Using PBE in CP2K, we looked for the biaxial strain in the (001) plane at which the volume per atom of Hf4P4C (I4/mmm) equals 22.950 Å³ to within 0.040 Å³. The calculations can only be carried out at -3.6, -2.4, -1.2 and 0 %, so the answer has to come from among these settings.

A first run at 0 % comes out at 23.718 Å³.
Our current value is too high. Physics points the way here: stretching a crystal usually gives it more volume. Following that, we moved to −2.4 % and obtained 23.225 Å³.
From a straight line through the previous two points, the target should lie at roughly −3.7 %. Running at the nearest setting, −3.6 %, gives 22.973 Å³.
The result is within the tolerance, which completes the search after three runs.